## Searching films that contain arsenic for a target electron affinity

Among 13 films that contain arsenic, we look for a crystal whose electron affinity equals 3.69 eV within 0.05 eV. Each candidate is calculated in turn with PBE in Quantum ESPRESSO 7.5.

Earlier calculations provide the band gap for every candidate, as the following table shows.

```
candidate,crystal structure,film,band gap (eV)
In4SbAsP2(010),Cm,8.7 Å,0.9
Cd2Si2BiAs3(11-20),–,"8 Å, Bi at the surface",0.2
Ga2AsN(11-20),P3m1,3.6 Å,2.0
Ca4AsPI2(010),C2/m,6.5 Å,0.7
Al2AsP(11-20),P3m1,7.9 Å,1.8
Ga5Sb4As(100),Imm2,6.5 Å,0.2
Ga2In3As4P(100),Imm2,6.3 Å,0.4
Al3GaSb3As(11-20),R3m,4.3 Å,1.5
Al2Ga2AsP3(11-20),R3m,7.9 Å,1.3
GaInAsP(11-20),P3m1,4.1 Å,1.9
Al2GaIn2As5(11-20),R3m,4.2 Å,1.7
Ga5As2P3(100),I-4m2,7.9 Å,1.1
Ga2In3As2P3(100),Imm2,6.2 Å,0.4
```

In earlier results for films that contain arsenic, the electron affinity is mostly smaller where the band gap is larger. This guides which candidate we examine next. A first calculation for Al2AsP(11-20) gives 3.83 eV. The value exceeds the target, and we choose Ga2AsN(11-20), whose band gap is larger at 2.0 eV. It gives 3.26 eV. A linear estimate from the last two points suggests a band gap near 1.8 eV. The closest remaining candidate is GaInAsP(11-20), at 1.9 eV, giving 3.65 eV. The result identifies this crystal as the one sought.